The question is which of 10 crystals of three elements has a density of 4.926 g/cm³, within 0.200 g/cm³. We calculate the density for one candidate at a time, with r2SCAN in VASP. Before the search, the mean atomic mass of each candidate is available. The values are these:

| candidate | mean atomic mass (u) |
|---|---|
| BaAu2Sn2 (P4/nmm) | 153.7 |
| Cd6Se5S (R3) | 91.8 |
| SrAsH (R3m) | 54.5 |
| In3AsP2 (Pmn2_1) | 80.2 |
| RhIrW2 (Pmma) | 165.7 |
| Tl6Br5Cl (C2/m) | 138.4 |
| HfTiSe4 (Cmmm) | 90.4 |
| Ni3Ru2Si10 (Immm) | 43.9 |
| Ti5SiC6 (P31m) | 28.3 |
| InAgS2 (P-4m2) | 71.7 |

Earlier results for crystals of three elements show that those with a higher mean atomic mass mostly have a higher density. This guides the choice of the next candidate. For Cd6Se5S, the first candidate, the density is 5.382 g/cm³. We are above the target and go to a lower mean atomic mass: the calculation for In3AsP2, with a mean atomic mass of 80.2 u, yields 5.004 g/cm³. This value matches the target of 4.926 g/cm³, so the crystal is the one sought, and we stop here.